**Finding the pressure that gives Nb4P3C (Pmmm) a chosen mean nearest-neighbour distance**

This section looks for the pressure at which the mean nearest-neighbour distance of Nb4P3C (Pmmm) comes to 2.333 Å (to within 0.003 Å). The calculations use PBEsol in VASP 6.6.1. The choice of settings is limited to 0, 5, 10, 15 and 20 GPa, and no further values can be calculated.

A first calculation at 0 GPa yields 2.363 Å. As things stand the result is too high. We know that pressure usually brings the atoms closer together, and this points towards 10 GPa. That setting gives 2.332 Å. That is close enough to the target to count, and the search ends here. An interpolation between the runs puts the point of exactly 2.333 Å at roughly 9.68 GPa.